Finding a crystal with a given elastic constant C11 among crystals with the fluorite structure

Goal: an elastic constant C11 of 197 GPa (tolerance 20 GPa) among 8 crystals with the fluorite structure. Method: LDA in GPAW, one candidate per run. Earlier calculations provide the mean nearest-neighbour distance for all candidates. I list them here.

| candidate | mean nearest-neighbour distance (Å) |
|---|---|
| GeSn2 | 2.943 |
| HfO2 | 2.163 |
| CeO2 | 2.323 |
| VO2 | 2.015 |
| PdGe2 | 2.569 |
| CoSi2 | 2.289 |
| ZrO2 | 2.168 |
| SiGe2 | 2.633 |

To choose among the candidates, I rely on earlier results for crystals with the fluorite structure, which show that those with a larger mean nearest-neighbour distance mostly have a lower elastic constant C11.

Starting candidate: SiGe2, result 70 GPa. The result is below the target. Next came CeO2, with a smaller mean nearest-neighbour distance of 2.323 Å, which gave 375 GPa. From a straight line through the last two results, the target lies at a mean nearest-neighbour distance of about 2.504 Å. The run for PdGe2, the nearest remaining candidate at 2.569 Å, gave 135 GPa. After three runs, I am ending the search without a match. Based on the results so far and the rule guiding the search, the crystal I am looking for should have a mean nearest-neighbour distance between 2.323 Å and 2.569 Å, but none of the untried candidates falls in that range. The closest result was that of PdGe2, with 135 GPa.